We have 14 crystals that contain aluminium and want one with a density of 2.84 g/cm³, give or take 0.10 g/cm³. Each candidate gets its own PBE calculation in VASP 6.6.1. We already know the mean atomic mass for all candidates. Here are the values.

```
candidate         structure  mean atomic mass (u)
ScAl3                 Fm-3m                 31.48
AlH                    Cmcm                 13.99
Al5InAs6               P3m1                 58.27
Al3Ga2Sb5                P1                 82.92
KAlAs3     cubic perovskite                 58.17
Al3Pd                 P-6m2                 46.84
Al6O                 I4/mmm                 25.41
Al4RuGe              P6/mmm                 46.94
HoAl3Br                R-3m                 65.16
AlO2               P4_2/nnm                 19.66
Zr3AlN4               Pm-3m                 44.59
Al4N3                 P-43m                 21.42
AlC             zinc blende                 19.50
Al2Ga                P6/mmm                 41.23
```

Earlier data on crystals that contain aluminium suggest that the mean atomic mass and the density rise together: a higher mean atomic mass mostly comes with a higher density. The choice of candidates follows this. First up is Zr3AlN4, yielding 6.37 g/cm³. Since the value lies above the target, we choose AlH for its lower mean atomic mass, 13.99 u. Its result is 2.30 g/cm³. A straight line through the last two results puts the target at a mean atomic mass of about 18.05 u. Of the remaining candidates, AlC comes nearest with 19.50 u, and it gives 2.57 g/cm³. Drawing a straight line through the latest two points, we expect the target at a mean atomic mass of about 25.01 u. Al6O, with 25.41 u, is the nearest choice and returns 2.41 g/cm³. Against expectation, Al6O takes the result further from the target. The mean atomic mass clearly does not settle everything, and the search goes on. Since the value lies below the target, we choose ScAl3 for its higher mean atomic mass, 31.48 u. Its result is 2.90 g/cm³. That matches the target of 2.84 g/cm³, and the search ends after five runs.